# Biaxial strain in the (111) plane as a control on the density of TiN (rock salt)

At which biaxial strain in the (111) plane does the density of TiN (rock salt) reach 5.22 g/cm³, within 0.01 g/cm³? I answer this question with calculations using PBE in CP2K. Calculations are available only at the following settings: 0, +0.8, +1.6 and +2.4 %.

A first calculation at +0.8 % yields 5.29 g/cm³.

The search has so far produced a value that is too high. As stretching a crystal usually lowers its density, the setting to try next is +2.4 %. Its result is 5.18 g/cm³.

A straight line through the last two runs reaches the target at about +1.82 %. The nearest available setting is +1.6 %, and there I obtain 5.23 g/cm³.

That is close enough to 5.22 g/cm³, and the search is complete.